## Dependence of the lattice parameter c of Al6CuIr (P-6m2) on pressure

At which pressure does the lattice parameter c of Al6CuIr (P-6m2) come to 7.5526 Å, within 0.0070 Å? The question is addressed by calculations with optB88-vdW, carried out in CP2K. Runs can be carried out at 0, 1.5, 3 and 6 GPa, and at no other settings.

At 3 GPa, the initial calculation yields 7.6155 Å.

It is known that pressure usually shortens the lattice parameters. With the current value too high, the search therefore continues at 6 GPa, where the result is 7.5544 Å. With this value inside the tolerance, no further runs are needed.